Among 11 crystals that contain germanium, the search looks for a maximum instantaneous d-shell moment of 1.835 μB, allowing 0.090 μB. Each candidate is calculated separately with PBEsol+DMFT in w2dynamics 1.1.5 on the bands of Quantum ESPRESSO 7.5. The crystal structures were relaxed beforehand with r2SCAN. The DMFT results are for the paramagnetic state at 600 K. Each candidate has a maximum lasting d-shell moment from earlier calculations. These are listed below.

| candidate | structure | max. lasting moment of a d shell (μB) |
|---|---|---|
| NiSiGe | half-Heusler | 0.0 |
| ZrNiGe | P6_3mc | 0.0 |
| FeGePb | Ima2 | 1.8 |
| Mn3Ge | Cu3Au type | 2.8 |
| CoGe2 | I4/mcm | 0.1 |
| TiSiGe | F222 | 0.1 |
| AlCo2Ge2 | P-3m1 | 0.1 |
| RuGeO4 | Cmmm | 1.7 |
| Ti2SiGe | Cmmm | 0.1 |
| VWSi2Ge2 | Amm2 | 0.2 |
| Mn3Cd2Re3Ge4 | Cmmm | 3.1 |

For crystals that contain germanium, earlier results link a larger maximum lasting d-shell moment to a larger maximum instantaneous d-shell moment in most cases. Candidates are chosen with this in mind. The calculation for TiSiGe comes first and yields 1.635 μB. The value is too low. The candidate VWSi2Ge2 has a larger maximum lasting d-shell moment, 0.2 μB, and its result is 1.840 μB. The crystal meets the criterion, so no further candidate is needed. Total: two runs.